Finding a crystal with a chosen elastic constant C33 among crystals of space group P3m1

The aim is to find which of 10 crystals of space group P3m1 has an elastic constant C33 of 224.6 GPa to within 20.0 GPa. Candidates are taken one at a time and calculated with PET-OMat-S in UPET. The candidates and their mean nearest-neighbour distance, as known from earlier calculations, are these:

```json
[
  {"candidate": "Zr2TiMoN4", "mean nearest-neighbour distance (Å)": 2.23},
  {"candidate": "Co10NiIr", "mean nearest-neighbour distance (Å)": 2.46},
  {"candidate": "Ni4Cu5Sn3", "mean nearest-neighbour distance (Å)": 2.59},
  {"candidate": "ZrCrMo4N6", "mean nearest-neighbour distance (Å)": 2.15},
  {"candidate": "Cd2HgSe2S", "mean nearest-neighbour distance (Å)": 2.64},
  {"candidate": "Al2In4Sb3As3", "mean nearest-neighbour distance (Å)": 2.66},
  {"candidate": "ZrHfNbN3", "mean nearest-neighbour distance (Å)": 2.24},
  {"candidate": "V8Al2C3N3", "mean nearest-neighbour distance (Å)": 2.11},
  {"candidate": "Mn2NiSeS2", "mean nearest-neighbour distance (Å)": 2.44},
  {"candidate": "Ga5BP6", "mean nearest-neighbour distance (Å)": 2.27}
]
```

In crystals of space group P3m1, as earlier results show, the elastic constant C33 mostly decreases as the mean nearest-neighbour distance becomes larger. This served as our guide in the search.

For Al2In4Sb3As3, the first candidate, the calculated elastic constant C33 is 89.6 GPa. The last result falls short, so we go to Ni4Cu5Sn3, where the mean nearest-neighbour distance is smaller (2.59 Å). The calculation gives 235.2 GPa. This crystal is the one the search was after. Finding it took two runs in total.